This search goes through 13 crystals of space group P3m1 that contain carbon looking for a volume per atom of 10.79 Å³, within 0.10 Å³. We run PET-OMAD-S+D3(BJ) in UPET on one candidate at a time. Each candidate's mean atomic mass is known in advance, and the list is below.

| candidate | mean atomic mass (u) |
|---|---|
| Si4SnC5 | 29.11 |
| Si2GeC3 | 27.47 |
| Si7GeC8 | 22.83 |
| Si5SnC6 | 27.60 |
| SiC | 20.05 |
| Hf2Si3C5 | 50.13 |
| Si2PbC3 | 49.90 |
| SiSnC2 | 42.70 |
| Si5GeC6 | 23.76 |
| HfSi5C6 | 32.58 |
| HfSiC2 | 57.65 |
| TiSiC2 | 24.99 |
| HfTiSi4C6 | 34.23 |

For crystals of space group P3m1 that contain carbon, past results suggest that a larger volume per atom usually comes with a higher mean atomic mass. We pick candidates with that in mind. The search opens with HfTiSi4C6. Its volume per atom is 11.43 Å³. The result is above the target, so the next pick has a lower mean atomic mass. That is TiSiC2, with 24.99 u, and it gives 11.36 Å³. To bring the value down to the target, we chose a crystal with a lower mean atomic mass, namely SiC at 20.05 u. The result is 10.17 Å³. Drawing a straight line through the two latest results, the target should sit at a mean atomic mass of roughly 22.62 u. Among those left, Si7GeC8 is nearest at 22.83 u. Its result is 10.35 Å³. Too low. Going to a higher mean atomic mass, we tried Si5GeC6 (23.76 u) and got 10.41 Å³. The search ends here without a match. Going by the results so far and the rule that guided the search, the crystal we want should have a mean atomic mass between 23.76 u and 24.99 u, but none of the untried candidates falls in that range. The closest result came from Si5GeC6, at 10.41 Å³.